# Finding the biaxial strain in the (0001) plane that gives HfS2 (CdI2 type) the wanted maximum zone-centre phonon frequency without LO shift

We're searching for the biaxial strain in the (0001) plane that gives HfS2 (CdI2 type) a maximum zone-centre phonon frequency without LO shift of 338.58 cm⁻¹, plus or minus 0.60 cm⁻¹, by running PBE+D3(BJ) in VASP at several settings. The set of possible runs is limited to -1, -0.5, 0, +0.5 and +1 %.

The first run, at 0 %, gives 333.29 cm⁻¹. We're below the target, and from one run we can't see which way to go. The next run, at +0.5 %, gives 330.48 cm⁻¹. A straight line through the last two results hits the target at roughly −0.94 %. The nearest setting to that is −1 %, which gives 338.86 cm⁻¹. Since this is within the tolerance of the target value, there is no need for another run.